# A crystal of specified effective hole mass from crystals that contain indium

The 12 crystals that contain indium are searched for an effective hole mass of 0.43 mₑ, within 0.02 mₑ, by calculating one candidate at a time with r2SCAN+D4 in the unnamed code.

Earlier calculations provide the minimum direct gap of every candidate, listed below.

```
candidate           minimum direct gap (eV)
In2SeS (P-3m1)                        1.061
GaIn2As2P (Cm)                        0.643
AlGa4InP6 (R3)                        1.730
GaInSeS (P-6m2)                       1.164
Be2InCuS4 (I-42m)                     2.107
InS (C2/m)                            2.042
AlIn2AsP2 (P3m1)                      1.169
LiMg2InS4 (I-42m)                     3.318
In5As2P3 (R3m)                        0.607
In4Se3S (P3m1)                        0.922
InCuSe2 (P6_3/mmc)                    0.796
Al3In2As3P2 (R3m)                     1.415
```

For crystals that contain indium, earlier results link a larger minimum direct gap mostly to a larger effective hole mass. The search uses this to choose candidates.

For AlIn2AsP2, the first candidate, the effective hole mass is 0.20 mₑ. Too low, hence a larger minimum direct gap. InS, at 2.042 eV, gives 0.42 mₑ. This crystal meets the target 0.43 mₑ within the tolerance and ends the search after two runs.